This section follows a search through 9 crystals of space group Amm2 for a density of states near the Fermi level of 0.09 states/eV per atom, with a tolerance of 0.01 states/eV per atom, where each candidate was calculated in turn with PBE in GPAW 26.7.0. The geometries were taken from an earlier relaxation with LDA. Known values of the mean atomic mass for all candidates are collected in the following table.

```
candidate,mean atomic mass (u)
In3Ag2Au,126.19
CaHfPt2,152.18
SrHfPt2,164.07
TiWO5,44.53
Cu3Au3Bi2,149.94
In2Cu3Au3,126.40
Mg3Hf3Tl2,127.14
LaHfPt2,176.89
Ag2AuSb3,129.66
```

Earlier results for crystals of space group Amm2 show that those with a higher mean atomic mass mostly have a higher density of states near the Fermi level, and this guided the choice of candidates.

1. The first candidate is SrHfPt2, whose density of states near the Fermi level comes out as 0.51 states/eV per atom.
2. Since the result lies above the target, the next candidate has a lower mean atomic mass. It is TiWO5, at 44.53 u, and it gives 0.09 states/eV per atom.

This is the crystal the search was looking for, so no further candidates were examined.